At which biaxial strain in its plane does the minimum direct gap of NbIBrO (single layer) reach 1.316 eV, within 0.008 eV? This was determined by PBE calculations in GPAW. The available settings are limited to -0.75, 0, +0.75 and +1.5 %.

A first calculation at 0 % gives a value of 1.226 eV. The value is too low. To establish which way to move, a further run is made at +1.5 %, with the result 1.321 eV. The tolerance is satisfied with this run, which concludes the search after two runs.